**Which of the crystals that contain sulfur has the required minimum direct gap?**

Worked exercise: from a list of 10 crystals that contain sulfur, identify one with a minimum direct gap of 0.93 eV, give or take 0.06 eV. The calculations use r2SCAN+rVV10 in VASP and are done one by one. From earlier calculations, the mean nearest-neighbour distance of each candidate is already known, as listed below.

\begin{tabular}{lrr}
\hline
candidate & structure & mean nearest-neighbour distance (Å) \\
\hline
ScGeSbS4 & R3m & 2.56 \\
ZnPbS2 & P3m1 & 2.45 \\
BeS & wurtzite & 2.11 \\
Sn4TeSeS2 & Pm & 2.68 \\
MgCd2S3 & Immm & 2.65 \\
InS & R-3m & 2.52 \\
Zn4SeS3 & P-43m & 2.34 \\
CuH4C5SN3 & P2\_1 & 1.23 \\
GeSnS4 & P-3m1 & 2.49 \\
MgPbS2 & R3m & 2.53 \\
\hline
\end{tabular}

In earlier results for crystals that contain sulfur, those with a larger mean nearest-neighbour distance have mostly had a smaller minimum direct gap, so we choose candidates with this in mind.

Starting with ZnPbS2, the calculation gives 1.69 eV.

Since the value is too high, we choose Sn4TeSeS2, with a larger mean nearest-neighbour distance of 2.68 Å, and obtain 0.94 eV.

The search is complete: Sn4TeSeS2 gives 0.94 eV, found after two runs.